Among 12 crystals of space group R3, which one reaches a formation energy of -2.172 eV/atom, within 0.100 eV/atom? We calculate the formation energy with MACE-MPA-0 in MACE 0.3.16, candidate by candidate.

The mean nearest-neighbour distance of every candidate is known from earlier calculations. Here they are.

| candidate | mean nearest-neighbour distance (Å) |
|---|---|
| Ru4GeSn3 | 2.589 |
| AlGa3S6 | 2.400 |
| NaLi3Nb2Sb2O12 | 2.014 |
| LuYScAlO6 | 2.030 |
| KHgAs3O6 | 1.901 |
| ZnCuGe2O6 | 1.924 |
| LaAl3O6 | 1.946 |
| Sc2AlBiO6 | 2.019 |
| LiPb2BiO6 | 2.199 |
| SrCaTi2O6 | 1.990 |
| HfAg2WS6 | 2.442 |
| TiAl2BiO6 | 1.964 |

Earlier results for crystals of space group R3 show a trend. Those with a larger mean nearest-neighbour distance mostly have a higher formation energy. We use this to guide the choice.

The search begins with LiPb2BiO6, which gives -1.244 eV/atom.

The last result is too high. So the next candidate has a smaller mean nearest-neighbour distance: NaLi3Nb2Sb2O12, at 2.014 Å. It gives -2.192 eV/atom.

That crystal meets the target of -2.172 eV/atom. The search ends after two runs.